## Finding the share of I replaced by Br at which BiSbI6 (single layer) reaches a given mean nearest-neighbour distance

I looked for the share of I replaced by Br at which the mean nearest-neighbour distance of BiSbI6 (single layer) comes to 2.906 Å, within 0.010 Å, using MACE-MPA-0 in MACE. The setup allows runs at 0, 16.7, 66.7, 83.3 and 100 % and at no other settings.

Starting at 16.7 % gives 2.999 Å. That is too high, and one run does not show which way to go, so the second run is at 66.7 %. It gives 2.911 Å. That is close enough to 2.906 Å, so no further runs are needed.